This search goes through 13 films that contain sulfur looking for a minimum direct gap of 1.6 eV (tolerance 0.1 eV). Each candidate is calculated on its own, using r2SCAN+rVV10 in the unnamed plane-wave code. Earlier calculations give the mean nearest-neighbour distance for all candidates, collected in this table.

| candidate | crystal structure | film | mean nearest-neighbour distance (Å) |
|---|---|---|---|
| KCSN(010) | Pbcm | 9.9 Å | 1.6997 |
| ZnS(11-20) | wurtzite | 7.7 Å | 2.2657 |
| Bi2SO2(100) | Pnnm | 3.8 Å | 2.2402 |
| Pb7SeS6(100) | C2/m | 8.6 Å | 2.7244 |
| Li3PS4(100) | I-42m | 8.3 Å | 2.1530 |
| MgCdS2(11-20) | P3m1 | 8.1 Å | 2.4185 |
| Pb3SeS2(010) | Immm | 9.0 Å | 2.9061 |
| CuSbS2(100) | Pnma | 9.0 Å | 2.3346 |
| CdS(11-20) | wurtzite | 10.3 Å | 2.4921 |
| Mg2AlAgS4(100) | I-42m | 5.7 Å | 2.2719 |
| SnPbSeS(11-20) | R3m | 8.5 Å | 2.6856 |
| PbS(110) | rock salt | 10.4 Å | 2.8496 |
| GaAg2BS4(100) | I-4 | 5.5 Å | 2.0894 |

Earlier results for films that contain sulfur show that those with a larger mean nearest-neighbour distance mostly have a smaller minimum direct gap, which helps pick the next candidate. We started with ZnS(11-20). Its minimum direct gap comes out at 3.2 eV. The last result is above the target, so the search moves to a larger mean nearest-neighbour distance. Pb7SeS6(100), with 2.7244 Å, gives 0.9 eV. Drawing a straight line through the two latest points suggests a mean nearest-neighbour distance near 2.5848 Å. So next is CdS(11-20) (2.4921 Å): 2.2 eV. A straight line through the last two results puts the target at a mean nearest-neighbour distance of about 2.5993 Å. Of those left, SnPbSeS(11-20) (2.6856 Å) is closest, and it gives 1.3 eV. Stopping the search for now, with the target of 1.6 eV not reached. Based on the rule behind the search and the results in hand, the crystal would need a mean nearest-neighbour distance in the range 2.4921 Å to 2.6856 Å, and none of the remaining candidates is in that range. The closest value came from SnPbSeS(11-20): 1.3 eV.